The question was at which biaxial strain in the (010) plane the band gap of MgZnO2 (Pmmn) would come to 4.16 eV, with a tolerance of 0.03 eV. Calculations with HSE06@PBE in GPAW 26.7.0 were used to answer it. The calculations started from crystal structures that had been relaxed with PBEsol. Runs could be carried out only at -2, -1, 0, +1 and +2 %.

We started at 0 %, which gave 4.28 eV. The value was above the target. Since a single run gave no direction, we tried +1 % next, which gave 4.15 eV. The value fell within the tolerance around the target of 4.16 eV, which ended the search.